A minimum direct gap of 1.57 eV, within 0.10 eV, is wanted from one of 9 crystals that contain nitrogen. Calculations with G0W0@PBEsol in VASP test the candidates one after another. All crystal structures had been relaxed with r2SCAN before these calculations. The mean atomic mass is already known for each candidate.

\begin{tabular}{lrr}
\hline
candidate & structure & mean atomic mass (u) \\
\hline
AlGa5N6 & R3 & 38 \\
YScInN3 & I4mm & 48 \\
YN & rock salt & 51 \\
AlIn3N4 & Pm & 53 \\
InBN2 & P-4m2 & 38 \\
TiPN3 & Amm2 & 24 \\
GaBN2 & P-4m2 & 27 \\
KNO3 & R3m & 20 \\
Y3AlInN5 & Cm & 48 \\
\hline
\end{tabular}

A guide for crystals that contain nitrogen: when the mean atomic mass is higher, the minimum direct gap is mostly smaller. Earlier results show this.

1. The first candidate is TiPN3. Its minimum direct gap comes out as 1.78 eV.
2. The value is too high. Next comes GaBN2, whose mean atomic mass is higher, at 27 u. It gives 4.87 eV.
3. GaBN2 breaks the rule, since its result moved away from the target. The mean atomic mass alone does not decide. We continue. We need to come down, so we choose YScInN3, whose mean atomic mass is higher, at 48 u. This gives 1.50 eV.

The target was 1.57 eV, and this crystal meets it. We stop after three runs.